Matching a desired volume per atom among crystals that contain gallium

Calculations with vdW-DF-C09 in SIESTA, one candidate at a time, are used to find which of 10 crystals that contain gallium has a volume per atom of 30.34 Å³, allowing 0.30 Å³.

The table below lists the mean atomic mass of each candidate, which is already known.

```json
[
  {"candidate": "AlGaIn2As4", "structure": "R3m", "mean atomic mass (u)": 78.25},
  {"candidate": "AlGa3AsN3", "structure": "P3m1", "mean atomic mass (u)": 44.14},
  {"candidate": "GaTe", "structure": "P6_3mc", "mean atomic mass (u)": 98.66},
  {"candidate": "AlGaSe5", "structure": "I-4", "mean atomic mass (u)": 70.22},
  {"candidate": "GaAlAs2", "structure": "R3m", "mean atomic mass (u)": 61.64},
  {"candidate": "GaSb3Te2SeS3", "structure": "Cm", "mean atomic mass (u)": 86.54},
  {"candidate": "GaSb", "structure": "R-3m", "mean atomic mass (u)": 95.74},
  {"candidate": "GaInSbAs", "structure": "Pmm2", "mean atomic mass (u)": 95.31},
  {"candidate": "GaIn3As2P2", "structure": "R3m", "mean atomic mass (u)": 78.25},
  {"candidate": "Ga2In2Sb3As", "structure": "R3m", "mean atomic mass (u)": 101.16}
]
```

Past results for crystals that contain gallium suggest that a higher mean atomic mass mostly comes with a larger volume per atom. The search leans on that tendency when picking candidates.

First in line is AlGa3AsN3, with a calculated volume per atom of 13.79 Å³.

The value lies below the target. A higher mean atomic mass is needed, and Ga2In2Sb3As, with 101.16 u, gives 30.88 Å³.

Following a straight line through the last two points leads to a mean atomic mass of about 99.36 u. The best match left is GaTe, with 98.66 u, and the calculation returns 30.39 Å³.

That is within the tolerance, so this crystal is the one the search was looking for, found after three runs.